Locating a required electron affinity among films that contain oxygen

Aim: to find which of 15 films that contain oxygen has an electron affinity of 4.372 eV, within 0.200 eV. The electron affinity is calculated with r2SCAN in VASP, one candidate at a time. The crystal structures had been relaxed beforehand with PBEsol. The band gap of each candidate is known from earlier calculations and is listed below.

```
candidate,crystal structure,film,band gap (eV)
ZrSiSeO3(110),–,"9 Å, Se at the surface",1.6
MgGeO3(0001),R-3,18.3 Å,4.5
Al2O3(0001),P3_121,5.5 Å,4.1
Ag6TeO6(11-20),R-3,5.1 Å,0.2
ZrGeO4(001),I4_1/a,10.5 Å,4.4
NbInO4(001),P2/c,10.3 Å,3.2
LaBO3(010),–,"8 Å, O at the surface",4.0
YAlO3(11-20),–,"8 Å, O at the surface",4.6
Li2CO3(001),C2/c,5.6 Å,5.8
WO3(100),P4/ncc,7.9 Å,2.0
SrHfO3(100),I4/mcm,11.4 Å,4.5
Mg4ZnO5(100),–,"13 Å, Mg at the surface",0.5
TiO2(001),Pbcn,9.8 Å,2.9
GaPO4(100),I-4,7.4 Å,3.8
KScO2(11-20),R-3m,9.6 Å,3.2
```

Earlier results for films that contain oxygen show that those with a larger band gap mostly have a smaller electron affinity. This guides the choice of candidates.

The search starts with YAlO3(11-20), which gives 2.111 eV. Below target. Next: TiO2(001), smaller band gap (2.9 eV). Result: 4.444 eV. The crystal sought has thus been found, and the search is complete.